Crystals that contain oxygen: search by band gap

Which of the 15 crystals that contain oxygen has a band gap of 4.115 eV, to within 0.200 eV? Calculations with vdW-DF-cx in SIESTA 5.4.2 answer this, taking one candidate at a time. Values of formation energy for the candidates, from earlier calculations:

```
candidate         structure  formation energy (eV/atom)
MgSnO2                 P3m1                     -1.8140
Li2ZrO3                C2/c                     -3.0194
LaGaO3     cubic perovskite                     -2.8823
Sc2GaInO6                R3                     -2.8818
TaNO                   C2/m                     -2.2327
CrWO6                  Imma                     -1.8950
Ta2MoO8                Cmmm                     -2.6336
LuYO3                I4/mcm                     -3.5330
ZrHfO4                P-4m2                     -3.7128
Ba2SnO4              I4/mmm                     -2.6015
TaNbO5                 Cmcm                     -2.7070
KLaIrO4                I4mm                     -2.0830
CaCuO2               P4/mmm                     -2.0834
Li4ZrTiO6                C2                     -2.9758
Li2ZnO2              P2_1/c                     -1.7486
```

Earlier results for crystals that contain oxygen show that those with a higher formation energy mostly have a smaller band gap. This guides the choice of the next candidate.

Calculation begins with Li2ZrO3, which gives 3.780 eV. Since the value lies below the target, LuYO3 is chosen for its lower formation energy of -3.5330 eV/atom. It yields 1.950 eV. Deviation: the result for LuYO3 lies further from the target, although its formation energy suggested otherwise. The formation energy is not decisive by itself. The search is continued. Since the value lies below the target, ZrHfO4 is chosen for its lower formation energy of -3.7128 eV/atom. It yields 4.157 eV. This crystal is the one sought, and the search ends after three runs.